AlGaO3 (R3c): setting the band gap through the choice of biaxial strain in the (0001) plane

The aim was a band gap of 5.023 eV for AlGaO3 (R3c), to within 0.020 eV, by adjusting the biaxial strain in the (0001) plane. The calculations used r2SCAN in GPAW 26.7.0. Structural relaxation was carried out separately, with LDA, prior to these calculations. Calculations can only be run at the following settings: -1, -0.5, 0, +0.5 and +1 %.

At 0 %, the calculation gives 4.986 eV. The value is below the target. Since one point does not indicate the direction, I tried +0.5 % next, which gave 4.897 eV. That moved away from the target. Going in the opposite direction, to −0.5 %, gave 5.069 eV. The target of 5.023 eV falls between the results obtained at the neighbouring settings −0.5 % and 0 %. Neither is within the tolerance, so no setting is found. The closest result is the one for 0 %, namely 4.986 eV. A linear estimate between the two points gives about −0.22 %.

Below is a summary of every run mentioned above, listed in the order in which it was made.

| strain (%) | band gap (eV) |
|---|---|
| 0 | 4.986 |
| 0.5 | 4.897 |
| −0.5 | 5.069 |